### Pressure needed to reach a target minimum direct gap in MgZn3O4 (Pm)

The task is to find the pressure at which MgZn3O4 (Pm) has a minimum direct gap of 1.84 eV, to within 0.01 eV. The calculations use r2SCAN in Quantum ESPRESSO 7.5. The crystal structures were relaxed beforehand with PBE, a different method from the one used for the values here. The runs were limited to 0, 2, 4, 6 and 8 GPa, and any answer has to be chosen from among these settings.

We begin at 0 GPa, where the calculation gives 1.74 eV.

Run one used an extreme setting and fell short of the target. With only one direction left to try, 4 GPa came next and gave 1.81 eV.

Drawing a straight line through the last two points gives about 5.7 GPa for the target. The nearest setting we can use is 6 GPa. It gives 1.84 eV.

With 1.84 eV at 6 GPa, the target is met, and we stop after three runs.